The aim is to find the pressure at which MgZnO2 (P3m1) has a maximum zone-centre phonon frequency without LO shift of 545.0 cm⁻¹, within 2.0 cm⁻¹. The maximum zone-centre phonon frequency without LO shift is calculated with PBEsol in VASP 6.6.1. The settings at which a run can be performed are 0, 1.5, 3 and 6 GPa, and no intermediate values are available.

Run 1 is made at 0 GPa. Result: 535.5 cm⁻¹.

The first run used the outermost setting and gave a value that is too low. Only settings on one side remain, so the next run uses 3 GPa. It gives 557.0 cm⁻¹.

A straight line through the two latest results gives about 1.3 GPa. The nearest setting that can be used is 1.5 GPa. It gives 546.2 cm⁻¹.

The result matches 545.0 cm⁻¹ within the tolerance. The search ends here.